To identify which of 8 crystals with the rock-salt structure that contain oxygen has a volume per atom of 9.74 Å³ within 0.30 Å³, we compute the volume per atom of individual candidates sequentially with TPSS in VASP. For every candidate, the mean atomic mass is available beforehand and is summarized in the table.

| candidate | mean atomic mass (u) |
|---|---|
| BaO | 77 |
| MgO | 20 |
| SrO | 52 |
| LaO | 77 |
| CaO | 28 |
| ZnO | 41 |
| YO | 52 |
| CdO | 64 |

Earlier results for crystals with the rock-salt structure that contain oxygen show that those with a higher mean atomic mass mostly also have a larger volume per atom. This tendency guides the choice of candidates. Calculation of the volume per atom of BaO, the first candidate, gives 21.30 Å³. The value lies above the target. The next candidate, MgO, has a lower mean atomic mass of 20 u and gives 9.46 Å³. Its result meets the target of 9.74 Å³, so this is the crystal that was looked for.